Which of 11 crystals of three elements has a transverse speed of sound of 3.2 km/s, to within 0.1 km/s? I answer it with PBEsol in VASP, one candidate after another. Here is the volume per atom for each candidate, as known from earlier calculations.

```
candidate         structure  volume per atom (Å³)
ZnSiO3                  R32                 8.913
LiAl2Ru             Heusler                13.361
Al4NiOs3              Im-3m                13.114
Ti2NiRh              P4/mmm                13.737
ZnNiSn2               P-3m1                18.687
LiLa2Rh2             P4/mbm                22.123
La4Bi3Sb              Pm-3m                34.789
ZrHf3N4                C2/m                11.443
Ca3SeS2               P-3m1                23.365
CsSrF3     cubic perovskite                21.359
CuScO2             P6_3/mmc                12.607
```

For crystals of three elements, earlier results show the transverse speed of sound mostly falling as the volume per atom rises. I use this to pick the next candidate. My first calculation is for ZrHf3N4 and gives 3.7 km/s. That is too high, so I take a crystal with a larger volume per atom next: Ti2NiRh, whose volume per atom is 13.737 Å³. It gives 2.5 km/s. A straight line through the last two results puts the target at a volume per atom of about 12.399 Å³. Of the crystals left, CuScO2 comes nearest (12.607 Å³), and it gives 3.2 km/s. This meets the target 3.2 km/s within the tolerance, and the search ends with this crystal.